The search covers 8 crystals that contain cadmium. Minimum direct gap is calculated successively with PBE in FLEUR until a value within 0.1 eV of 0.5 eV is found. Before the property calculations, each structure was relaxed with LDA.

Each candidate is listed with its known mean atomic mass.

\begin{tabular}{lrr}
\hline
candidate & structure & mean atomic mass (u) \\
\hline
BaCdSbF & P4/nmm & 97.62 \\
BaCdPF & P4/nmm & 74.93 \\
CdTe & wurtzite & 120.00 \\
Mg4CdO5 & Immm & 28.96 \\
ZnCd3S4 & P-43m & 66.36 \\
ZnCdSe2 & P-4m2 & 83.93 \\
Zn5CdS6 & P3m1 & 52.64 \\
CdS & rock salt & 72.23 \\
\hline
\end{tabular}

Earlier results for crystals that contain cadmium show that those with a higher mean atomic mass mostly have a smaller minimum direct gap. This guides the choice of candidates.

First calculated: ZnCd3S4, with a minimum direct gap of 1.4 eV. The value is too high. BaCdSbF, whose mean atomic mass is higher at 97.62 u, is calculated next and gives 0.3 eV. A straight line through the last two results puts the target at a mean atomic mass of about 91.94 u. Of the candidates left, ZnCdSe2 comes nearest, at 83.93 u, and it gives 1.0 eV. Status: no match. Expected mean atomic mass range, from the results so far and the search rule: 83.93 u to 97.62 u. Untried candidates in that range: none. Closest result: BaCdSbF, with 0.3 eV.